# Finding the strain along [0001] under uniaxial stress at which SiGe3 (P-6m2) reaches a given uniaxial stress

Our task is to locate the strain along [0001] under uniaxial stress that brings the uniaxial stress of SiGe3 (P-6m2) to -1.97 GPa, within 0.40 GPa, by means of LDA calculations in CP2K 2026.2. Calculations are available only at the following settings: -2, -1, +1 and +2 %.

The first run, at +1 %, gives 1.74 GPa. We know from physics that more stretching needs more tensile stress. With the present value too high, the appropriate next setting is -1 %, and the calculation there gives -1.79 GPa. This lies within the tolerance of the target, and the search ends here after two runs.